Among 13 crystals of space group F-43m, one with a mean nearest-neighbour distance of 2.6317 Å is sought. The tolerance is 0.0400 Å. Candidates are calculated one after the other with PBEsol in GPAW.

The mean atomic mass of every candidate is already known. It is listed below.

```
candidate   mean atomic mass (u)
GeSnO4                        43
VAlFeCo                       48
MnInNiAu                     106
ZrHfCo4                       84
Na2InPb                       92
ZrHfNb4                      107
SiSn6O8                       58
BaHfMoO6                      56
CsRbPdCl6                     60
ScHfCo4                       77
BaMgCdTeO6                    50
MnGaFeCo                      60
MgZnAgSn                      79
```

Among crystals of space group F-43m, a higher mean atomic mass mostly goes with a larger mean nearest-neighbour distance. Earlier results show this. The choice of candidate follows from it.

A first calculation for Na2InPb gives 3.2570 Å. The result is above the target. So a crystal with a lower mean atomic mass comes next: BaHfMoO6, at 56 u. It yields 2.0365 Å. A linear estimate from the last two results points to a mean atomic mass near 74 u. The closest candidate left is ScHfCo4, with 77 u. Its result is 2.5257 Å. The last two results define a straight line. It reaches the target at a mean atomic mass of roughly 82 u. ZrHfCo4, at 84 u, is the nearest remaining crystal. It yields 2.5364 Å. The search ends without a match. The results so far and the search rule put the wanted mean atomic mass between 84 u and 92 u. No untried candidate falls in that range. The closest result came from ZrHfCo4, at 2.5364 Å. The search took four runs.